Our task is to find, among 9 crystals of space group P-3m1, a crystal whose band gap is 1.759 eV, within 0.200 eV. Each candidate is calculated in turn with evGW0@r2SCAN, using VASP. Before these calculations, the structures were relaxed with a different method, r2SCAN+D3(BJ).

We start from the mean atomic mass of the candidates, known in advance and given in the following table.

| candidate | mean atomic mass (u) |
|---|---|
| TiAs2O6F2 | 30.15 |
| TiSb2O6F2 | 38.67 |
| Ga2TeSe | 86.50 |
| ZrHfS4 | 66.33 |
| TiN2O6F2 | 19.08 |
| Al2TeSe | 65.13 |
| In2TeSe | 109.05 |
| TiP2O6F2 | 22.16 |
| ZrSi3S8 | 36.00 |

A useful guide comes from earlier results for crystals of space group P-3m1. Those with a higher mean atomic mass mostly have a smaller band gap, so we pick candidates with this in mind.

First we calculate ZrHfS4 and find 1.969 eV. This is too high, so we turn to a crystal with a higher mean atomic mass: Ga2TeSe, whose mean atomic mass is 86.50 u. It gives 1.633 eV. This value is within the tolerance, so this crystal is the one we wanted.